Which pressure gives ScAl2GaN4 (P-42m) the right volume per atom

We want to find the pressure at which ScAl2GaN4 (P-42m) has a volume per atom of 11.06 Å³, give or take 0.04 Å³. To get there, we run PET-MAD-S 1.6 in UPET. We can only run it at 0, 5, 10 and 15 GPa, so those are the settings to pick from.

We start at 0 GPa and get 11.64 Å³.

The value so far is too high, and we know that pressure lowers the volume per atom. That points us to 10 GPa, which gives 11.07 Å³. That's within the tolerance of the target, so we can stop here.